This section records a search for the pressure at which the lattice parameter a of PbSe (rock salt) equals 6.02 Å to within 0.01 Å. All runs used SCAN in GPAW 26.7.0. Calculations are possible at 0, 2, 4, 6 and 8 GPa only, and at no other setting.

The first run, at 0 GPa, gives 6.15 Å. The current value is too high. From physics, pressure usually shortens the lattice parameters. The next setting is therefore 4 GPa, and there the value is 6.02 Å. I accepted this value, since it lies within the tolerance, and made no further runs.